The question here is at which share of Ru replaced by Pt the volume per atom of AlRu (CsCl type) reaches 13.246 Å³, within 0.030 Å³. Calculations with SG4 in VASP are used to answer it. Calculations are available only at the following settings: 0, 16.7, 50, 83.3 and 100 %.

A first calculation at 100 % yields 14.297 Å³.

Starting at the limit of the range, the first run gave too high a value. The remaining settings all lie on one side of it. Of these, 50 % comes next. Its run gives 13.508 Å³.

We are closer but not there yet, so the next run goes further, to 16.7 %. It yields 13.253 Å³.

With that, the target is met within the tolerance, and the search ends.

To summarise the procedure, the runs are set out below in the order in which they were carried out.

```
share replaced (%)  volume per atom (Å³)
100                               14.297
50                                13.508
16.7                              13.253
```